Finding the strain along [001] under uniaxial stress at which MgO (rock salt) reaches a target band gap

We want a band gap of 8.291 eV for MgO (rock salt), within 0.010 eV. The setting to change is the strain along [001] under uniaxial stress. All runs are G0W0@HSE06 calculations in VASP. The crystal structures were relaxed beforehand with r2SCAN. The available settings are -2, -1, 0, +1 and +2 %. Runs at any other setting are not possible.

Our first calculation is at -1 %. It yields 8.241 eV. This lies below the target. A second run at 0 % shows the direction. It gives 8.193 eV. The linear estimate from the last two runs is about -2.0 %. The closest setting we can use is -2 %. There the result is 8.288 eV. The result at -2 %, 8.288 eV, lies within the tolerance. We stop after three runs.